Biaxial strain in the (010) plane and the mean nearest-neighbour distance of Ga6SbAs3PN (Cm)

The task is to find the biaxial strain in the (010) plane that brings the mean nearest-neighbour distance of Ga6SbAs3PN (Cm) to 2.3222 Å. A deviation of up to 0.0010 Å is accepted. We use MACE-MPA-0 in MACE 0.3.16. We can compute results at -1, -0.5, 0, +0.5 and +1 %, and at no other setting.

A first run at -1 % gives 2.3124 Å. A value that is too low calls for a change of setting. Since stretching a crystal usually moves its atoms apart, the change went toward 0 %. This gave 2.3225 Å. This matches the target within the tolerance, so the search ends after two runs.